Among 11 crystals of space group P4mm that contain selenium, one is sought whose density equals 6.77 g/cm³, to within 0.10 g/cm³. Candidates are calculated one after another with PBE, using VASP.

The following table lists the candidates together with their mean atomic mass, which is already known.

| candidate | mean atomic mass (u) |
|---|---|
| BeCd2Se3 | 78.46 |
| MgZn2TeSe2 | 73.43 |
| NbSnSe4 | 87.92 |
| ZrSnSe3 | 89.37 |
| Be3Te2Se | 60.20 |
| Mg7Se | 31.14 |
| BaPtPbSe3 | 129.42 |
| Sn4AsSe | 104.79 |
| RbVSe3 | 74.66 |
| TaCuSe3 | 96.28 |
| KPd2Se2I | 89.46 |

Prior results for crystals of space group P4mm that contain selenium suggest that the density is mostly higher where the mean atomic mass is higher, and the search makes use of this relation.

The first candidate is NbSnSe4, and its density comes out at 4.40 g/cm³. The value lies below the target. The next candidate is therefore Sn4AsSe, with a higher mean atomic mass of 104.79 u, and its calculation yields 6.41 g/cm³. Because this value is below the target, the next calculation concerns BaPtPbSe3, whose mean atomic mass is higher, at 129.42 u. It returns 7.45 g/cm³. Taken together with the guiding rule, the results place the mean atomic mass of the desired crystal between 104.79 u and 129.42 u, in keeping with the target of 6.77 g/cm³. No candidate yet to be examined has a mean atomic mass in this range, and the search therefore concluded without a result. Of the crystals computed, Sn4AsSe came closest, with 6.41 g/cm³.